### Searching crystals that contain tantalum for a given density

This entry searches 14 crystals that contain tantalum for one with a density of 6.5 g/cm³, within 0.4 g/cm³. Each candidate is calculated in turn with MACE-MPA-0 in MACE. To guide the choice, the mean atomic mass is known for all candidates:

```
candidate          structure  mean atomic mass (u)
ZrTa2Si6                C222                    69
TaNbO5                   P-1                    51
TaPdSi                 P-62m                   105
TaWSi2Ge2               P4mm                    94
Ta12Ga3Ge               Fm-3                   153
NaTaO2              P6_3/mmc                    59
Ta2Nb4C3N3                Pc                    68
NaTaO3      cubic perovskite                    50
TaSn2BiO6             P4/mmm                    72
Ta2O5                 I4/mmm                    63
TaFePb2O6               Pmm2                    75
TaW6                    C2/m                   183
TaSbS5                  Cmcm                    66
LiTaO3                  Cmcm                    47
```

As a guide, earlier results show that crystals that contain tantalum with a higher mean atomic mass mostly have a higher density. Starting with TaFePb2O6, the calculation gives 9.1 g/cm³. Too high. Moving to a lower mean atomic mass, the next choice is NaTaO3 (50 u), which yields 6.6 g/cm³. That is close enough to 6.5 g/cm³, which makes this the crystal the search was after.